ZnSiO3 (R3m): locating the share of O replaced by N that yields a chosen lattice parameter c

For ZnSiO3 (R3m), the share of O replaced by N is sought at which the lattice parameter c equals 16.6396 Å to within 0.0070 Å. The lattice parameter c is calculated with PBEsol using VASP. Calculations could be carried out only at the following settings: 0, 4.76, 8.33 and 16.67 %.

A first calculation was made at 8.33 %. It gave 16.6668 Å. As the value is too high and the direction is not yet known, a second point was calculated at 0 %. The result was 16.5983 Å.

The last two results, joined by a straight line, indicate roughly 5.0 %. At 4.76 %, the closest setting, the result was 16.6389 Å. The result agrees with the target of 16.6396 Å within the tolerance, so no further runs are needed. The search took three runs.

A complete record of the runs, arranged in the order in which they were performed, is given below.

| share replaced (%) | c (Å) |
|---|---|
| 8.33 | 16.6668 |
| 0 | 16.5983 |
| 4.76 | 16.6389 |